### Finding the biaxial strain in its plane that gives Sc2Ge2Se5 (single layer) a chosen electron affinity

We want to find the biaxial strain in its plane at which Sc2Ge2Se5 (single layer) has an electron affinity of 5.003 eV, give or take 0.020 eV. To get there we run PBE calculations in CP2K. The crystal structures were relaxed beforehand with LDA, and these calculations start from those structures. Keep in mind that runs are possible only at -1, 0, +1 and +2 %, and at no other setting.

First we try 0 %. The result is 4.875 eV.

That is too low, and from one run we can't tell which way to go. So we try +1 % as well, which gives 5.009 eV. That is within the tolerance, and the search stops after two runs.